## Finding the biaxial strain in the (110) plane that gives FeNi3 (Cu3Au type) the wanted density

The task here is to find the biaxial strain in the (110) plane at which FeNi3 (Cu3Au type) has a density of 8.79 g/cm³, allowing 0.02 g/cm³ either way. The calculations use PBEsol in VASP 6.6.1. The settings at which I am able to carry out runs are 0, +0.8, +1.6 and +2.4 %.

At 0 % the calculation gives 9.09 g/cm³. My result is too high at this point. Since stretching a crystal usually lowers its density, the next setting should be +1.6 %. It gives 8.89 g/cm³.

From the last two runs, a straight line suggests about +2.40 %. I take +2.4 %, the nearest available setting, which gives 8.79 g/cm³. That is close enough to the target of 8.79 g/cm³, and I stop after three runs.